# Matching a wanted formation energy within crystals of space group I-4m2 that contain sulfur

I searched 12 crystals of space group I-4m2 that contain sulfur for a formation energy of -0.8520 eV/atom, allowing 0.0300 eV/atom either way, calculating one candidate at a time with PBE in VASP.

Each candidate is listed below with its mean atomic mass, known in advance.

| candidate | mean atomic mass (u) |
|---|---|
| SnSb2Te2S2 | 97.4 |
| SnBi2Te2S2 | 122.3 |
| Zn5Te2S3 | 67.8 |
| Sn4TeSeS2 | 93.2 |
| SnBiSbS4 | 82.5 |
| ScSnSbS4 | 59.1 |
| InGeSbS4 | 62.5 |
| Be5TeS4 | 30.1 |
| W4SN | 130.2 |
| GaGeSbS4 | 56.1 |
| In2CuSbS2 | 79.8 |
| YSnSbS4 | 65.4 |

Among crystals of space group I-4m2 that contain sulfur, the earlier calculations mostly pair a higher mean atomic mass with a higher formation energy. I applied this rule only to crystals of space group I-4m2 that contain sulfur when choosing the next candidate. I started with SnBi2Te2S2, whose formation energy came out as -0.1291 eV/atom. To bring the value down, I turned to a crystal with a lower mean atomic mass. That was Zn5Te2S3, at 67.8 u, which gave -0.6170 eV/atom. From a linear estimate through the last two results, the target lies near a mean atomic mass of 41.5 u. The closest remaining candidate is Be5TeS4, at 30.1 u. It gave -0.8532 eV/atom. Since this result is within the tolerance, I stopped here. This is the crystal the search was for.